**Biaxial strain in the (001) plane required for a given band gap of HfO2 (P2_1/c)**

At what biaxial strain in the (001) plane does the band gap of HfO2 (P2_1/c) equal 5.989 eV to within 0.010 eV? This is determined by HSE06@PBE calculations in GPAW. Structures: relaxed with PBE prior to these calculations. The set of permitted settings is restricted to -2, -1, 0, +1 and +2 %.

The search begins at 0 %, where the value obtained is 5.828 eV.

Since the result lies below the target and one run fixes no direction, a further run is made at +2 %. It yields 5.732 eV.

Because the last step increased the distance to the target, the next run is made on the other side, at −1 %. It yields 5.890 eV.

The linear estimate based on the last two runs is −2.9 %. At −2 %, the nearest setting available, the result is 5.986 eV.

The result lies within the tolerance, so the search ends here.